In this part we want to find the biaxial strain in the (001) plane at which the volume per atom of CdMoTeO6 (P-42_1m) reaches 13.68 Å³, within 0.04 Å³. To answer this we ran calculations with rev-vdW-DF2 in VASP 6.6.1. Only the settings -2.4, -1.2, 0, +1.2 and +2.4 % were possible for the runs.

The first run, at −1.2 %, gives 13.92 Å³.

Since stretching a crystal usually gives it more volume and our value was too high, it made sense to try −2.4 % next. That run gave 13.71 Å³. That is within the tolerance, so the search stops here.